Searching crystals that contain hafnium for a target formation energy

Among 17 crystals that contain hafnium, we looked for a formation energy of -1.4525 eV/atom, within 0.1000 eV/atom. The formation energy was computed with MACE-MPA-0 in MACE 0.3.16 for one candidate at a time. Earlier calculations give the mean nearest-neighbour distance of every candidate. These values are listed below.

```
candidate           mean nearest-neighbour distance (Å)
Hf3TiO8 (Immm)                                    2.030
Hf2SiN4 (spinel)                                  1.925
ZrHfRuN3 (P-3m1)                                  2.207
Hf2NbO6 (P-3m1)                                   2.186
Hf4CO3 (Pmmm)                                     2.240
HfV4N5 (Immm)                                     2.037
HfAu2PbO4 (P-3m1)                                 2.102
HfTiSi2 (Pmn2_1)                                  2.511
HfTa3Si3Ge (Pm)                                   2.538
SrHfO2 (R3m)                                      2.140
HfS2 (fluorite)                                   2.700
Zr4Hf3Ge (Pmm2)                                   3.007
HfGe2 (Cmcm)                                      2.687
ZrHf2GeSe8 (R3m)                                  2.714
HfRh3Ir3As4 (Amm2)                                2.471
ZrHfSe4 (R-3m)                                    2.710
HfSi2PbO8 (P3)                                    1.696
```

Among crystals that contain hafnium, a larger mean nearest-neighbour distance mostly goes with a higher formation energy, according to earlier results. This trend guided the search.

1. The first candidate is HfRh3Ir3As4. Its formation energy is -0.3634 eV/atom.
2. To lower the result, we chose HfAu2PbO4, whose mean nearest-neighbour distance is smaller (2.102 Å). This gives -1.4279 eV/atom.

It is therefore the crystal we were looking for. The search took two runs.